### Finding a target volume per atom among crystals with the half-Heusler structure that contain fluorine

Target: volume per atom equal to 12.773 Å³ within 0.400 Å³, among 10 crystals with the half-Heusler structure that contain fluorine. Method PET-OMat-S, code UPET 0.3.1, one candidate per run. The table lists the candidates and their mean atomic mass, which is known in advance.

```
candidate  mean atomic mass (u)
ZnHF                         28
CaHF                         20
SrHF                         36
PbClF                        87
PbHF                         76
MnClF                        36
ZrNF                         41
CdHF                         44
BaHF                         52
CuClF                        39
```

In crystals with the half-Heusler structure that contain fluorine, the mean atomic mass and volume per atom have mostly moved together in earlier results: a higher mean atomic mass, a larger volume per atom. That is used to pick the next candidate.

ZnHF first: 10.259 Å³. Too low. Moving to a higher mean atomic mass, I ran ZrNF (mean atomic mass 41 u) and got 11.760 Å³. A straight line through the last two results puts the target at a mean atomic mass of about 50 u. The closest remaining candidate is BaHF (52 u), which gives 20.885 Å³. A linear estimate through the last two runs gives about 42 u in mean atomic mass. The closest candidate not yet run is CdHF, at 44 u. It gives 12.996 Å³. That is close enough to 12.773 Å³ to be within the tolerance, so this crystal is the one sought.